Suppose we want the band gap of InAs (zinc blende) to be 0.56 eV, give or take 0.06 eV. What thickness of a film with (110) faces is needed? Calculations with PBEsol, using GPAW, will tell us. Only the following settings are available for the runs: 4.3, 8.6, 12.9 and 17.2 Å.

We begin at 4.3 Å, which gives 1.50 eV. Our first run sat at one end of the range of settings, and the value it gave was too high. The only way forward is towards the other end, so we try 8.6 Å next and obtain 0.84 eV. We moved in the right direction, but not by enough. The next run is further on, at 12.9 Å, and gives 0.55 eV. The result is close enough to the target value of 0.56 eV, so no further runs are needed.

The table below lists every run described above, in the order in which they were carried out.

| thickness (Å) | band gap (eV) |
|---|---|
| 4.3 | 1.50 |
| 8.6 | 0.84 |
| 12.9 | 0.55 |